# Looking through crystals of space group Cmm2 for a target Young's modulus

The question was which of 10 crystals of space group Cmm2 comes to a Young's modulus of 153.8 GPa, within 8.0 GPa. I calculated the Young's modulus one candidate at a time with PET-OMat-S in UPET 0.3.1. The table below lists the volume per atom of each candidate, taken from earlier calculations.

| candidate | volume per atom (Å³) |
|---|---|
| TiTaW2 | 16.79 |
| Cu2AuAsSe2S2 | 21.76 |
| MgCd3Se2S2 | 27.18 |
| MnCo7 | 10.88 |
| NbIrRu2O8 | 11.19 |
| NaSc3HgSb2As2 | 30.51 |
| Nb2RuWO8 | 11.87 |
| Rb4MoSe2S2 | 36.43 |
| Ti2NbVO8 | 11.23 |
| Mg3CdI2N2 | 22.96 |

Earlier results for crystals of space group Cmm2 show that those with a larger volume per atom mostly have a lower Young's modulus, and I used this to guide the choice. My first choice was Nb2RuWO8, and its Young's modulus turned out to be 230.6 GPa. To bring the value down, the next candidate needed a larger volume per atom, so I took Cu2AuAsSe2S2 (21.76 Å³), which gave 32.5 GPa. From a straight line through the last two results I estimated a volume per atom of about 15.70 Å³, and TiTaW2, at 16.79 Å³, was the closest one still untried. Its result was 153.7 GPa. That makes this crystal the one being looked for, and the search stops here.